I wanted to find, among 9 crystals that contain nickel, one with a volume per atom of 10.3 Å³ give or take 0.1 Å³. Each candidate was calculated in turn with PBEsol+D3(BJ)+ATM in GPAW 26.7.0.

These are the candidates and their mean atomic mass, which I already had.

```
candidate   structure  mean atomic mass (u)
NiO         rock salt                    37
AlNi           P4/mmm                    43
NiPt           P4/mmm                   127
TiNi        CsCl type                    53
NiSi2        fluorite                    38
Ni3Si      Cu3Au type                    51
Ni3Pt      Cu3Au type                    93
AlNi        CsCl type                    43
NiPt3      Cu3Au type                   161
```

Earlier results for crystals that contain nickel suggest that the volume per atom is mostly larger when the mean atomic mass is higher. That guided my choice.

The first candidate is TiNi, and its volume per atom comes out as 12.8 Å³.

This is too high, so a crystal with a lower mean atomic mass is next: NiO, with 37 u. It gives 8.8 Å³.

To bring the value up, Ni3Si is chosen for its higher mean atomic mass (51 u). Result: 10.3 Å³.

This is the one, and the search ends here.